A value of the pressure is sought for which WGeO5 (I4mm) has a lattice parameter c of 8.696 Å, within 0.010 Å. The lattice parameter c is calculated with PBEsol using VASP. No settings other than 0, 1.5, 3, 4.5 and 6 GPa are available for runs.

The first run, at 0 GPa, gives 8.830 Å. A value that is too high has been obtained up to this point. Given that pressure usually shortens the lattice parameters, the next run is made at 1.5 GPa. The result is 8.762 Å. On a straight line through the last two results the target lies near 3.0 GPa. This is approximated by 3 GPa, which gives 8.695 Å. The result agrees with the target, 8.696 Å, to within the tolerance. The search is therefore stopped.